The question to be answered is at which biaxial strain in the (001) plane the density of La2YAl3O9 (Cmmm) reaches 6.067 g/cm³, within 0.010 g/cm³. It is answered by calculations with PBEsol in VASP 6.6.1. The settings at which a calculation may be performed are restricted to 0, +0.8, +1.6 and +2.4 %.

First, the calculation is carried out at +0.8 %. The result is 6.194 g/cm³. It is known that stretching a crystal usually lowers its density. With the current value too high, the setting is therefore moved to +2.4 %, and 6.064 g/cm³ is obtained.

This is within the tolerance, and the search is ended. From interpolation between the runs, the setting for exactly 6.067 g/cm³ is estimated to be about +2.363 %.